Problem: for Sn (diamond), which biaxial strain in the (001) plane brings the in-plane stress to −0.3 GPa within 0.1 GPa? Each trial is a PBEsol calculation in GPAW. Runs are possible only at -1, -0.5, +0.5 and +1 %.

Start at +0.5 %: the result is 0.3 GPa.

The value is too high. We know that more stretching needs more tensile stress, so −1 % is the setting to try, and it yields −0.6 GPa.

By a straight line through the last two runs, the target lies at about −0.50 %. Running −0.5 %, the closest available, yields −0.3 GPa.

This matches −0.3 GPa within the tolerance, which ends the search.